# Crystals that contain aluminium selected by their density

Among 13 crystals that contain aluminium, we search for one whose density equals 2.68 g/cm³ to within 0.20 g/cm³. Each candidate is calculated in turn with TPSS in VASP. The table below lists the mean atomic mass of each candidate, which is already known.

| candidate | structure | mean atomic mass (u) |
|---|---|---|
| AlInAsP | Pmm2 | 62 |
| Al3GaRu2 | C2 | 59 |
| Al5Ni4Cu | P4/m | 43 |
| TiAl | Pmma | 37 |
| Al4CO4 | Cmc2_1 | 20 |
| AlInSbAs | P-4m2 | 85 |
| Sc2AlGaO6 | R3 | 28 |
| ScAlBi2O6 | P4/mmm | 59 |
| LaAl2Pb2 | P-3m1 | 121 |
| Al3Mo2 | Fmmm | 55 |
| GaAlN2 | Pmn2_1 | 31 |
| Al2GaInSb4 | Amm2 | 91 |
| TaAlN | P4/nmm | 74 |

The choice of candidates is guided by earlier results for crystals that contain aluminium, in which a higher mean atomic mass usually came with a higher density. The search starts with Al3GaRu2, whose density is found to be 7.04 g/cm³. Since the value is too high, we move to a crystal with a lower mean atomic mass, namely Al4CO4 at 20 u. Its result is 2.70 g/cm³. Since this result falls within the tolerance, this is the crystal that was sought, found after two runs.